### Adjusting strain along [100] under uniaxial stress to set the uniaxial stress of Pb6Te2SeS3 (C2/m)

Calculations with PBE in the unnamed code were used to find the strain along [100] under uniaxial stress that brings the uniaxial stress of Pb6Te2SeS3 (C2/m) to -0.531 GPa within 0.070 GPa. Calculations are available only at -1.6, -0.8, +0.8 and +1.6 %.

A first run was made at -0.8 %. It gives -0.366 GPa. The value obtained so far is too high, and more stretching needs more tensile stress. The search therefore moved to -1.6 %, where the result is -0.724 GPa. The results at the neighbouring settings -1.6 % and -0.8 % enclose the target of -0.531 GPa, and both miss it by more than the tolerance. The closest value, -0.366 GPa, belongs to -0.8 %. Linear interpolation places the target near -1.17 %.